Selection by volume per atom among crystals of 5 elements

The 11 crystals of 5 elements are searched for a volume per atom of 14.1 Å³, within 0.1 Å³, by calculating one candidate at a time with rigid-ion Morse in LAMMPS.

Known mean atomic mass of the candidates:

```
candidate             mean atomic mass (u)
ZrTiSiSnO8 (P-1)                      34.5
LiAlSiGeO6 (C2)                       23.1
Li2Al2SiGe3O12 (P1)                   25.3
BaCaTiSnO6 (I-4)                      44.0
Ba2SrZrTi2O9 (P-3m1)                  46.2
Mg3ZnSi2Sn2O12 (R3)                   31.2
SrCaZrSnO6 (P4mm)                     43.4
Li4Zn2SiGeO8 (Pm)                     24.2
Ca2ZnCoSi4O12 (C2)                    25.4
Mg3ZnSiGeO8 (P3m1)                    26.2
Ba2SrZrSn2O9 (P3m1)                   55.7
```

Earlier results for crystals of 5 elements show that a higher mean atomic mass mostly goes with a larger volume per atom. This guides the choice among the candidates.

1. For Mg3ZnSi2Sn2O12, the first candidate, the volume per atom is 10.3 Å³.
2. Too low. Next is Ba2SrZrSn2O9, whose mean atomic mass is higher at 55.7 u, giving 14.1 Å³.

This crystal meets the target 14.1 Å³ within the tolerance and ends the search after two runs.